For Sc3GaO6 (R3), the volume per atom depends on pressure. The aim is a value of 10.943 Å³, within 0.060 Å³. The calculations are done with CHGNet 0.3.0 in the chgnet package. The settings at which a calculation may be performed are restricted to 0, 5, 10 and 20 GPa.

The first run is at 0 GPa. It gives 12.234 Å³. So far the result was too high. It is known that pressure lowers the volume per atom. That pointed to 5 GPa as the next setting. The run gave 11.815 Å³. A linear estimate puts the target near 15.4 GPa. The nearest setting available is 20 GPa. There the result is 10.940 Å³. The target is met within the tolerance. That ends the search after three runs.